## MoS2 (R3m): finding the pressure that gives a wanted density

This entry tracks a search for the pressure that brings the density of MoS2 (R3m) to 5.35 g/cm³, within 0.01 g/cm³, using LDA calculations in CP2K. Bear in mind that we can only look at 0, 0.5, 1 and 2 GPa, since those are the settings for which runs can be done here.

The search begins at 0 GPa, which gives 5.26 g/cm³. The value so far is too low. Since pressure raises the density, the next setting to try is 0.5 GPa, which gives 5.31 g/cm³. A straight line through the last two runs reaches the target at about 0.90 GPa. The nearest available setting is 1 GPa, which gives 5.35 g/cm³. The search is finished: the result lies within the tolerance, reached in three runs.